Among 10 crystals that contain indium, one with a band gap of 0.75 eV (tolerance 0.06 eV) is sought. Candidates are calculated one after the other with revPBE in SIESTA. For each candidate, the mean nearest-neighbour distance is already known from previous calculations. The values are:

```
candidate	mean nearest-neighbour distance (Å)
InAs (zinc blende)	2.72
RbZr2InO6 (I-42m)	2.21
YScInN3 (I4mm)	2.29
In4TeSe2S (Cm)	2.85
InCuPI (I2_12_12_1)	2.52
Sc2GaInO6 (Cm)	1.98
InNi6Sn (P4/mmm)	2.66
AlGaIn4N6 (Cm)	2.07
Sc2InN3 (P-3m1)	2.29
ScInCu2O4 (P2/m)	1.95
```

The choice of candidates is guided by earlier results for crystals that contain indium, in which a larger mean nearest-neighbour distance mostly came with a smaller band gap.

Starting with In4TeSe2S, we obtain a band gap of 0.32 eV.

The result lies below the target. We therefore move to a smaller mean nearest-neighbour distance and calculate InAs (2.72 Å), which yields 0.00 eV.

The result for InAs moved away from the target, against the rule of thumb. The mean nearest-neighbour distance is evidently not all that counts, and the search continues. To bring the value up, we go to a smaller mean nearest-neighbour distance. The candidate YScInN3, at 2.29 Å, gives 0.71 eV.

This is the crystal that was looked for, so the search ends here.